## Search for the biaxial strain in the (0001) plane that gives AlGa3Sb2As2 (R3m) the wanted density

Calculations with MACE-MPA-0 (MACE 0.3.16) were used to establish which biaxial strain in the (0001) plane brings the density of AlGa3Sb2As2 (R3m) to 4.718 g/cm³, with a tolerance of 0.008 g/cm³. Runs are restricted to 0, +0.75, +1.5 and +2.25 %.

A value of 4.879 g/cm³ is obtained in the first run, at 0 %. It is known that stretching a crystal usually lowers its density. With the current value too high, +1.5 % is chosen next and yields 4.772 g/cm³.

From a straight line through the two most recent results, the target should be met at roughly +2.26 %. At +2.25 %, the nearest available setting, the result is 4.720 g/cm³. Since this is within the tolerance, no further runs are needed, and the search is complete after three runs.